To identify which of 16 crystals of two elements reaches a transverse speed of sound of 4.0 km/s, within 0.1 km/s, the candidates are calculated in turn with optB88-vdW in CP2K 2026.2. The candidates are listed below together with their volume per atom, taken from earlier calculations.

| candidate | structure | volume per atom (Å³) |
|---|---|---|
| HfB | rock salt | 14.12 |
| LaB6 | Pm-3m | 10.29 |
| GaAs | zinc blende | 24.11 |
| CaS | rock salt | 23.15 |
| SrB6 | Pm-3m | 10.46 |
| LaS | rock salt | 25.64 |
| ZnS | zinc blende | 20.30 |
| TaN | NiAs type | 10.81 |
| AlN | zinc blende | 10.59 |
| PdTe | NiAs type | 22.89 |
| GeS | rock salt | 20.91 |
| CdSe | rock salt | 23.97 |
| NbN | rock salt | 10.97 |
| HfRu | CsCl type | 16.94 |
| TiC | zinc blende | 13.21 |
| TiRu | CsCl type | 14.57 |

It is known from earlier results for crystals of two elements that the transverse speed of sound is mostly lower when the volume per atom is larger. The search is directed accordingly.

The search starts with LaB6, giving 5.2 km/s. This is too high, so a crystal with a larger volume per atom is taken next: TiRu, with 14.57 Å³. It gives 3.5 km/s. From a linear estimate through the last two results, the target corresponds to a volume per atom of about 13.31 Å³. The closest remaining candidate is TiC, with 13.21 Å³, which yields 3.4 km/s. The result for TiC moved away from the target, against the rule of thumb, so the volume per atom is not all that counts. The search is continued. As the value is too low, SrB6 is calculated next, its volume per atom being smaller at 10.46 Å³. The result is 5.7 km/s. A volume per atom of about 12.49 Å³ is estimated for the target by a straight line through the last two points. NbN, with 10.97 Å³, comes nearest and yields 4.0 km/s. The target value of 4.0 km/s is reached with this crystal, after five runs in total.